Which of 10 crystals of space group Imma has a volume per atom of 9.6 Å³, within 0.6 Å³? To answer this, the volume per atom was calculated one candidate at a time using PBE in VASP 6.6.1.

The mean atomic mass of every candidate is already known and is listed in the table below.

```
candidate  mean atomic mass (u)
SnP2                      60.22
Si2O                      24.06
Al2Si                     27.35
C                         12.01
N                         14.01
ZrS2                      51.78
HfPt2                    189.55
SiGe2                     57.78
SiO                       22.04
LiB2                       9.52
```

Since earlier results for crystals of space group Imma show that a higher mean atomic mass generally comes with a larger volume per atom, this was used as a guide in the search.

1. I started with Al2Si, and its volume per atom comes out as 17.1 Å³.
2. Since the result is too high, I chose a crystal with a lower mean atomic mass next, namely C (12.01 u), and it gives 6.6 Å³.
3. The last two results give a straight line that reaches the target at a mean atomic mass of roughly 16.39 u, and N, whose mean atomic mass of 14.01 u is nearest among those left, gives 9.2 Å³.

That is within the tolerance, which identifies this crystal as the one being searched for.